Selecting a crystal by volume per atom from a set of crystals that contain erbium

Using PBE calculations in VASP 6.6.1, one crystal at a time, we look among 13 crystals that contain erbium for a volume per atom of 9.84 Å³, within 0.30 Å³. The mean atomic mass is already known for every candidate and is listed in the table below.

| candidate | structure | mean atomic mass (u) |
|---|---|---|
| ErY3Cr16P4 | P6/mmm | 58 |
| Er2HfMn20C6 | Fm-3m | 58 |
| ErFe10Re2 | Immm | 84 |
| ErVB4 | Pbam | 44 |
| ErCr2Fe10 | Immm | 64 |
| Er2Fe8Co13B6 | Fm-3m | 56 |
| ErGa4Ni | Cmcm | 84 |
| Er3Ni6As2P4 | Immm | 75 |
| Er2Fe3CoSi4 | P-4m2 | 67 |
| Er2Ga9Co3 | Cmcm | 81 |
| ErMn9Cd2 | P4/mbm | 74 |
| ErNbO4 | Cmmm | 54 |
| Er7Tm2V10Ge10 | Immm | 95 |

Among crystals that contain erbium, earlier results show that a higher mean atomic mass mostly goes with a larger volume per atom. This trend helps us decide which candidate to try next.

We start with Er2HfMn20C6, for which the calculation gives 10.54 Å³. We are above the target and therefore move to a lower mean atomic mass. For Er2Fe8Co13B6, at 56 u, we find 10.61 Å³. The step to Er2Fe8Co13B6 went against the rule of thumb and away from the target. The mean atomic mass alone does not settle the matter, so we go on. Since the result is too high, we choose ErNbO4, whose mean atomic mass of 54 u is lower. The calculation gives 13.41 Å³. Contrary to our rule of thumb, ErNbO4 takes us further from the target. Clearly the mean atomic mass does not decide everything, and the search goes on. We are above the target and therefore move to a lower mean atomic mass. For ErVB4, at 44 u, we find 9.87 Å³. ErVB4 meets the target with 9.87 Å³, after four runs.